The task for Ca3In (Fm-3m) is to find the biaxial strain in the (111) plane that brings its density to 2.955 g/cm³, within 0.007 g/cm³, using PBE calculations in SIESTA. Only -0.75, 0, +0.75 and +1.5 % are available as settings for the runs.

First run at 0 %: 2.972 g/cm³. With the value too high and the fact that stretching a crystal usually lowers its density, +0.75 % is the next setting to run. It yields 2.936 g/cm³. Between the neighbouring settings 0 % and +0.75 % the result passes 2.955 g/cm³, but neither run lands within tolerance. Best available is 0 % (2.972 g/cm³). Interpolating linearly gives about +0.35 %.